You wanted to know at which strain along [001] under uniaxial stress PtMo (Pmma) has a mean nearest-neighbour distance of 2.7156 Å, to within 0.0007 Å. I ran OFR2 in VASP at several settings to find out. Only -1, -0.5, 0, +0.5 and +1 % are available as settings for these runs.

First I tried -1 % and got 2.7294 Å. After the first result came back too high at an end of the range, the search could only go one way. 0 % was next in line and returned 2.7220 Å. From a linear estimate through the last two runs, the target should be at about +0.86 %. At +1 %, the nearest available setting, the result was 2.7156 Å. That was close enough, so the search ended after three runs.